To find the biaxial strain in the (001) plane that gives Ga2AsP (P-4m2) an in-plane stress of 1.2 GPa (within 0.2 GPa), I ran GPAW 26.7.0 with WC at several settings. The calculations can only be done at -2, -1, +1 and +2 %, so those are the values to pick from.

I began with a run at +2 %. It came out at 2.3 GPa.

So far the value is too high. Since more stretching needs more tensile stress, the next setting should be +1 %. It gives 1.2 GPa.

This lies within the tolerance of the target. The search took two runs.